The share of Cd replaced by Hg needed for a chosen mean nearest-neighbour distance in CdAs2 (I4_122)

Target: a mean nearest-neighbour distance of 2.5720 Å for CdAs2 (I4_122), with a tolerance of 0.0007 Å. We vary the share of Cd replaced by Hg and calculate each case with PET-OMat-S in UPET. Only 0, 25, 50, 75 and 100 % are possible settings for a run here.

At 100 % the result is 2.5809 Å. The first run used an end of the available range and gave a value above the target. Only settings on one side remain, so 50 % is run next. It gives 2.5723 Å. That is inside the tolerance. No further runs are needed.